**Which biaxial strain in its plane gives InSiTe3 (single layer) the wanted mean nearest-neighbour distance**

At which biaxial strain in its plane does InSiTe3 (single layer) have a mean nearest-neighbour distance of 2.583 Å, within 0.002 Å? The calculations below, done with PBEsol in GPAW, answer this. We can only run the calculations at -3, -1.5, 0, +1.5 and +3 %.

The first setting is 0 %. The result is 2.566 Å.

The value so far is too low. Since stretching a crystal usually moves its atoms apart, the next run was +3 %, which gave 2.588 Å.

With the target between the results at 0 % and +3 %, the next setting is +1.5 %, giving 2.577 Å.

The search ends without a setting inside the tolerance. +1.5 % and +3 % are neighbours, and 2.583 Å falls between their results, yet both miss it. +3 % comes closest with 2.588 Å. Interpolating linearly between the two gives about +2.3 % for 2.583 Å.